The minimum direct gap of films that contain oxygen: picking a crystal that meets a target

We are looking for a minimum direct gap of 3.193 eV, within 0.200 eV, among 10 films that contain oxygen. The minimum direct gap is calculated for one crystal at a time, with r2SCAN in the unnamed code. Here is the mean nearest-neighbour distance of each candidate, taken from earlier calculations.

```
candidate,crystal structure,film,mean nearest-neighbour distance (Å)
ZrGe2O6(10-10),P-31m,12.7 Å,1.861
BaO(001),rock salt,8.2 Å,2.685
ZnMoO4(001),P2/c,9.7 Å,1.809
NbAlO4(010),Pbcn,5.6 Å,1.795
VTlO3(010),Pbcm,21.9 Å,1.902
TiO2(101),I4_1/amd,7.0 Å,1.851
ZnCd3O4(010),C2/m,6.6 Å,2.097
HfO2(110),P4_2/mnm,6.9 Å,1.987
ThHfSi2O8(100),I-4m2,3.4 Å,1.714
Ga2CO(11-20),R3m,6.6 Å,1.909
```

For films that contain oxygen, earlier results show the mean nearest-neighbour distance and the minimum direct gap mostly moving in opposite directions, so a larger mean nearest-neighbour distance suggests a smaller minimum direct gap. That guides our choice.

We start with Ga2CO(11-20), which gives 0.379 eV.

Being below the target, the result points to a smaller mean nearest-neighbour distance. For ThHfSi2O8(100) (mean nearest-neighbour distance 1.714 Å), the calculation gave 4.335 eV.

Using a linear estimate through the last two points, we aim for a mean nearest-neighbour distance of about 1.770 Å. That leads us to NbAlO4(010), with 1.795 Å, and the result is 4.432 eV.

The result for NbAlO4(010) moved away from the target, against the rule of thumb. So the mean nearest-neighbour distance is not all that counts here. Since the result exceeds the target, the next candidate has a larger mean nearest-neighbour distance. This is VTlO3(010) (1.902 Å), which gives 3.033 eV.

So this crystal is the one we were looking for.